### Selecting a crystal from crystals of space group I-42m by its minimum direct gap

Goal: one of 9 crystals of space group I-42m with a minimum direct gap of 1.2 eV, within 0.1 eV. Candidates are calculated singly with HSE06 in VASP 6.6.1. The crystal structures used here had been relaxed beforehand with r2SCAN. The table below lists the mean atomic mass of each candidate, which is already known.

| candidate | mean atomic mass (u) |
|---|---|
| MgIn2Se4 | 81 |
| TlCd2AgSe4 | 107 |
| CaCu2GeSe4 | 69 |
| ZnBeSi2As4 | 54 |
| AlCd2AgSe4 | 84 |
| BeCd3S4 | 59 |
| GaCd2AgSe4 | 90 |
| InCd2AgSe4 | 95 |
| NbCu3Se4 | 75 |

Earlier results for crystals of space group I-42m show that those with a higher mean atomic mass mostly have a smaller value of minimum direct gap. I use this to choose the next candidate. First I calculate TlCd2AgSe4 and get 0.7 eV. Since this falls short, the next candidate should have a lower mean atomic mass. I choose GaCd2AgSe4, at 90 u, and get 1.4 eV. The straight line through the last two results crosses the target at a mean atomic mass near 95 u. The nearest candidate still open is InCd2AgSe4, with 95 u, and its result is 1.2 eV. With this crystal the search is complete after three runs.